At which thickness of a hydrogen-capped film with (110) faces does the ionisation energy of Si (diamond) reach 4.90 eV, within 0.02 eV? I answer this with rev-vdW-DF2 calculations in VASP 6.6.1. I used structures that had been relaxed beforehand with PBEsol. The available settings are 3.8, 5.8, 7.7 and 9.6 Å, and I have no runs between them.

The first run, at 7.7 Å, gives 4.94 eV. As the value is too high and one run leaves the direction open, my second run is at 3.8 Å, with 5.27 eV.

Since the last step led away from the target, I switch to 9.6 Å on the other side and obtain 4.89 eV. This is within the tolerance, so I stopped after three runs.